The task is to identify which of 9 films that contain tantalum has a density of states near the Fermi level within 0.02 states/eV per atom of 0.56 states/eV per atom, calculating the density of states near the Fermi level with r2SCAN in the unnamed plane-wave code for one candidate at a time.

The candidates and their mean nearest-neighbour distances, as obtained in earlier calculations, are as follows.

| candidate | crystal structure | film | mean nearest-neighbour distance (Å) |
|---|---|---|---|
| Ta6CN5(010) | Amm2 | 13.7 Å | 2.04 |
| TaW2Si6(100) | C2/m | 15.8 Å | 2.58 |
| TaAlCu2(110) | P4/mmm | 10.1 Å | 2.54 |
| TaWC(11-20) | P3m1 | 7.7 Å | 2.10 |
| TaWMo2(010) | Cmm2 | 6.8 Å | 2.71 |
| TaW(010) | P2/m | 6.8 Å | 2.72 |
| Mg2TaPt3(110) | P4/mmm | 8.1 Å | 2.71 |
| Ta4Nb2SiC5(100) | – | 10 Å, Nb at the surface | 2.16 |
| ZrTa2N3(10-10) | P-62m | 9.2 Å | 2.06 |

Earlier results for films that contain tantalum show that those with a larger mean nearest-neighbour distance mostly have a higher density of states near the Fermi level. This guides the choice of candidates.

The search begins with TaW(010), which gives 0.92 states/eV per atom. Above target, so the search moves to Ta4Nb2SiC5(100), with a smaller mean nearest-neighbour distance (2.16 Å), and obtains 0.37 states/eV per atom. That is too low, so a crystal with a larger mean nearest-neighbour distance comes next: TaAlCu2(110), with a mean nearest-neighbour distance of 2.54 Å. It gives 0.55 states/eV per atom. With this result the crystal in question is found, after three runs.